# Search over strain along a shortest lattice vector under uniaxial stress for a chosen band gap of PtSnS4 (single layer)

The question is which strain along a shortest lattice vector under uniaxial stress brings the band gap of PtSnS4 (single layer) to 1.261 eV, within 0.005 eV. Each run uses PBEsol in Quantum ESPRESSO. The search is limited to runs at 0, +1, +2 and +3 %.

The first run, at +3 %, gives 1.287 eV.

The first run used the extreme setting and gave a value that is too high, so only settings on one side remain. The next is +2 %, which gives 1.261 eV. The result lies within tolerance, and the search is complete after two runs.